## Search over pressure for a target band gap of CdPbTeSe (R3m)

This search looked for the pressure that brought the band gap of CdPbTeSe (R3m) to 0.19 eV, within 0.01 eV, using r2SCAN calculations in VASP 6.6.1. Only 0, 1.5, 3 and 4.5 GPa were available as settings for the runs.

The first calculation was done at 0 GPa and gave 0.36 eV.
Because the first run had already used an extreme setting and its value was too high, the search could only move in one direction. The next run used 3 GPa, which gave 0.24 eV.
A linear estimate from the last two runs put the target at about 4.2 GPa, so the next run was at 4.5 GPa, the closest setting available. It gave 0.19 eV.
This met the target within the tolerance. In all, three runs were made.